A search among sheets that contain oxygen for a crystal with a given maximum atomic spin moment

Among 8 sheets that contain oxygen, we seek one whose maximum atomic spin moment equals 3.0 μB within 0.1 μB. The maximum atomic spin moment is computed with PBE in CP2K 2026.2, for a single candidate per run.

Previous calculations provide the mean nearest-neighbour distance of all candidates, and we summarise them in the table that follows.

```
candidate,mean nearest-neighbour distance (Å)
TiMnBr2O2,2.19
Mn2CrO6,1.92
AlFeCl2O2,2.08
VIBrO,2.16
InFeCl2O2,2.22
ScFeCl2O2,2.19
CrClO,2.11
TiNiBr2O2,2.16
```

Previous results for sheets that contain oxygen suggest a rule we can use here: a larger mean nearest-neighbour distance mostly comes with a larger maximum atomic spin moment. We pick candidates accordingly.

The first candidate is AlFeCl2O2. Its maximum atomic spin moment comes out as 4.1 μB. We are above the target and go to a smaller mean nearest-neighbour distance: the calculation for Mn2CrO6, with a mean nearest-neighbour distance of 1.92 Å, yields 3.0 μB. This crystal is therefore the one we were looking for, and the search ends after two runs.